# Finding the strain along [001] under uniaxial stress that gives TiSiO4 (C2) the wanted mean nearest-neighbour distance

We looked for the strain along [001] under uniaxial stress at which the mean nearest-neighbour distance of TiSiO4 (C2) comes to 1.6779 Å, give or take 0.0006 Å. All runs were done with rigid-ion Morse in LAMMPS 22 Jul 2025. Runs exist for 0, +1.5, +3 and +4.5 % and for no other settings.

At 0 %, the first result is 1.6751 Å. So far the result is too low. We know that stretching a crystal usually moves its atoms apart, so the search moves to +3 %. That run gives 1.6809 Å. Going by a straight line through the last two runs, the target should be at about +1.4 %. Running at the nearest setting, +1.5 %, gives 1.6775 Å. This is close enough to the target of 1.6779 Å, and the search ends after three runs.